**Biaxial strain in the (010) plane needed for a given strain normal to the plane in WMo3N2 (C2/m)**

At what biaxial strain in the (010) plane is the strain normal to the plane of WMo3N2 (C2/m) equal to 0.58 %, within 0.10 %? LDA calculations in VASP 6.6.1 give the answer. The search is limited to -2, -1, +1 and +2 %, as runs at other settings are not possible.

At +2 % the result is -1.10 %. The value so far is too low. Since a crystal that is stretched in a plane usually gets thinner across it, the next setting is +1 %. It gives -0.57 %. A linear estimate from the last two runs puts the target near -1.2 %. The closest setting, -1 %, gives 0.61 %. The result lies within the tolerance, so no further run is needed.